## The substitution energy across iridium-doped crystals that contain platinum and the search for a target value

We ask which of 9 iridium-doped crystals that contain platinum has a substitution energy of 1.23 eV, within 0.04 eV, and calculate the substitution energy one candidate at a time with r2SCAN in the unnamed plane-wave code. Earlier calculations give the distance to the site's neighbours of each candidate, as the table lists.

\begin{tabular}{lrrr}
\hline
candidate & crystal structure & defect & mean distance to neighbours (Å) \\
\hline
Ti2AlPt2P & R3m & Ir-doped, cell of 24 atoms & 2.5303 \\
TiPt3 & Cu3Au type & Ir-doped, cell of 32 atoms & 2.7519 \\
Al2Pt & antifluorite & Ir-doped, cell of 24 atoms & 2.5262 \\
Ti2Pt2SiGe & P-4m2 & Ir-doped, cell of 24 atoms & 2.5320 \\
HgPt5P & P4/mmm & Ir-doped, cell of 28 atoms & 2.8687 \\
AgPt3 & Cu3Au type & Ir-doped, cell of 32 atoms & 2.7846 \\
FeNi4Pd2Pt & P4mm & Ir-doped, cell of 32 atoms & 2.6218 \\
Cu3Pt & Cu3Au type & Ir-doped, cell of 32 atoms & 2.5907 \\
AlPt & P2\_13 & Ir-doped, cell of 32 atoms & 2.5827 \\
\hline
\end{tabular}

Earlier work on iridium-doped crystals that contain platinum shows the substitution energy mostly rising together with the distance to the site's neighbours, so candidates with a larger distance to the site's neighbours are expected to have a higher substitution energy.

The first candidate is Ir-doped TiPt3, and its substitution energy comes out as 0.04 eV.

The value falls short, so we move to Ir-doped HgPt5P, with a larger distance to the site's neighbours of 2.8687 Å. It returns 1.25 eV.

The search therefore ends with this crystal after two runs.